I used PET-OMAD-S in UPET to find which of 13 crystals that contain titanium reaches a density of 2.654 g/cm³. The tolerance was 0.300 g/cm³, and each run covered one candidate. This table lists the known mean atomic mass of every candidate.

| candidate | mean atomic mass (u) |
|---|---|
| HfTi2CN2 (P3m1) | 52.4 |
| ZrHf2TiN4 (Cm) | 69.0 |
| TiSiO4 (P-3m1) | 23.3 |
| Zr3TiNi4Sn4 (P-43m) | 85.9 |
| ZrTi2NbSi8 (Amm2) | 42.0 |
| Ba2TiPbO6 (Amm2) | 62.6 |
| Ti2SiPbO8 (P3m1) | 38.3 |
| BaTiO3 (R3m) | 46.6 |
| TiTaMo2 (P4/mmm) | 105.2 |
| HfTi3Si8 (Amm2) | 45.6 |
| TiIrSi2 (Pmc2_1) | 74.1 |
| ScHfTi2Si4 (Pm) | 53.9 |
| Ti3SnC2 (P6_3/mmc) | 47.7 |

Earlier results tell us something about crystals that contain titanium. When the mean atomic mass is higher, the density is mostly higher too. I relied on that.

1. The first candidate is Ti3SnC2. Its density comes out as 6.101 g/cm³.
2. The value is too high. Next came TiSiO4, with a lower mean atomic mass of 23.3 u. That gives 1.916 g/cm³.
3. This falls short. Ti2SiPbO8 has a higher mean atomic mass, 38.3 u, so I tried it next. It gives 2.615 g/cm³.

That settles it, after three runs in total.